**Reaching a wanted band gap in MgF2 (Pa-3): a scan of the pressure**

Calculations with r2SCAN in GPAW 26.7.0 are used to find the pressure at which MgF2 (Pa-3) has a band gap of 8.9 eV, to within 0.1 eV. At settings other than 0, 5, 10 and 20 GPa, no runs could be done.

At 0 GPa, the first calculation gives 8.0 eV. With the first run at the limit of the range and its value too low, only the settings on the far side were left to try. 5 GPa came next and gave 8.3 eV. The value approached the target but did not reach it, so 10 GPa is tried next and gives 8.6 eV. Going in the same direction, the next run is at 20 GPa, since the last step was not large enough. The result is 9.1 eV. The search ended without a match. Between the adjacent settings 10 GPa and 20 GPa the result passes 8.9 eV, but neither setting is within the tolerance. The best is 20 GPa, with 9.1 eV, and a straight line between the two points reaches the target at about 16.0 GPa.

For reference, the runs above are listed in the table below in the order they were performed.

| pressure (GPa) | band gap (eV) |
|---|---|
| 0 | 8.0 |
| 5 | 8.3 |
| 10 | 8.6 |
| 20 | 9.1 |